We want the strain along [001] under uniaxial stress at which BaNaTiBiO6 (F-43m) has a transverse strain of 0.44 %. A deviation of up to 0.04 % is acceptable. The calculations use PBEsol in CP2K. Runs are possible only at the settings -2, -1, +1 and +2 %.

We begin at +1 %. The result is -0.20 %.

The value so far is too low. We know that a crystal that is stretched in one direction usually shrinks across it. This tells us which side to search. The next setting is -2 %, and it gives 0.41 %. The value matches the target within the tolerance. The search is complete after two runs.